Which of 11 crystals of four elements has a mean nearest-neighbour distance of 2.732 Å, within 0.030 Å? The mean nearest-neighbour distance is calculated with PBE in CP2K 2026.2, one candidate at a time.

The mean atomic mass is already known for every candidate:

| candidate | structure | mean atomic mass (u) |
|---|---|---|
| VW2CN2 | Cm | 76.44 |
| Al2GaIn4As7 | C2 | 79.10 |
| Li2ZnAg4Pb | R-3m | 89.74 |
| Ca12As3PN4 | Pm | 39.64 |
| Li2TaNbO6 | P4mm | 38.37 |
| In4BAs2N3 | R3m | 66.20 |
| AlGa3AsN3 | Cm | 44.14 |
| La2AlRuO6 | R-3 | 50.19 |
| Ni3Pt3Si2Ge | I-4m2 | 98.90 |
| TiSiN2O | Cc | 23.99 |
| Li6SbPTe8 | Amm2 | 75.95 |

In earlier results for crystals of four elements, those with a higher mean atomic mass mostly have a larger mean nearest-neighbour distance. The choice of candidate follows this trend.

1. First calculated is Li2TaNbO6: 1.941 Å.
2. Since the result lies below the target, Li2ZnAg4Pb comes next, with a higher mean atomic mass of 89.74 u. Its value is 2.736 Å.

This crystal is the one sought, and the search ends.